Finding the biaxial strain in the (0001) plane at which GaIn3AsP3 (R3m) reaches a wanted strain normal to the plane

Using CP2K with PBE, we search for the biaxial strain in the (0001) plane at which the strain normal to the plane of GaIn3AsP3 (R3m) equals -0.5 %, allowing 0.1 %. Runs can be performed at -2, -1, +1 and +2 %, but not at any intermediate setting.

Our first run is at +2 % and gives -1.0 %. So far the value is too low. We know that a crystal that is stretched in a plane usually gets thinner across it, so the search continues with +1 % and obtains -0.5 %. This meets the target: at +1 %, the result is -0.5 %, after two runs.